We determine the biaxial strain in the (001) plane at which the volume per atom of Cs2LiSbI6 (Fm-3m) reaches 43.7 Å³ to within 0.1 Å³, using r2SCAN calculations in the unnamed code. Runs are available exclusively at -1.5, -0.75, 0, +0.75 and +1.5 %, and no intermediate settings were examined.

At 0 %, the first run returns 43.3 Å³. The result to date is too low. It is established that stretching a crystal usually gives it more volume, so the search continues with +1.5 %, for which a value of 44.1 Å³ is obtained. A straight line through the last two runs reaches the target at approximately +0.75 %. The nearest available setting, +0.75 %, gives 43.7 Å³. The result agrees with 43.7 Å³ to within the tolerance, so the search ends here, after three runs in total.